At which share of Fe replaced by Co does the lattice parameter a of Fe (fcc) come to 3.6429 Å, within 0.0007 Å? Calculations with r2SCAN, performed in VASP, are used to answer this. Calculations are available only at the following settings: 0, 3.7, 6.25 and 12.5 %.

The starting point is 12.5 %. The result there is 3.6236 Å. The first run, at the extreme setting, fell short of the target. The search is thus confined to one side, and the next run, at 3.7 %, gives 3.6416 Å.

As the last step was in the right direction but too small, the setting is advanced to 0 %. The result is 3.6433 Å. The result agrees with the target of 3.6429 Å within the tolerance, so no further runs are needed. An interpolation between the runs places the exact value of 3.6429 Å at approximately 0.87 %.